# Searching crystals of space group I-42m for a given minimum optical phonon frequency

Which of 12 crystals of space group I-42m has a minimum optical phonon frequency of 47.1 cm⁻¹, within 2.0 cm⁻¹? The minimum optical phonon frequency is calculated with PET-OMAD-S in UPET 0.3.1, one candidate at a time.

Known values of the bulk modulus, from earlier calculations:

| candidate | bulk modulus (GPa) |
|---|---|
| Al4SbAs2P | 66 |
| TlCd2AgSe4 | 49 |
| Zn2AlAgSe4 | 61 |
| NaMg2AlTe4 | 31 |
| Cu2HgSiTe4 | 54 |
| Ga4SbAs2P | 63 |
| In4SbAs2P | 54 |
| VCu3S4 | 94 |
| In4SbAs3 | 51 |
| TiCu2HgTe4 | 53 |
| Cs2HgSnTe4 | 15 |
| CdAg2GeSe4 | 54 |

Among crystals of space group I-42m, a higher bulk modulus has mostly gone with a higher minimum optical phonon frequency in earlier results. The choice follows this trend.

1. First: CdAg2GeSe4. Result: 27.8 cm⁻¹.
2. The result falls short of the target, so a crystal with a higher bulk modulus follows. Al4SbAs2P, with 66 GPa, gives 83.9 cm⁻¹.
3. A straight line through the last two results puts the target at a bulk modulus of about 58 GPa. Zn2AlAgSe4 comes nearest among those left, at 61 GPa, and gives 48.0 cm⁻¹.

This crystal meets the target of 47.1 cm⁻¹, and the search ends after three runs.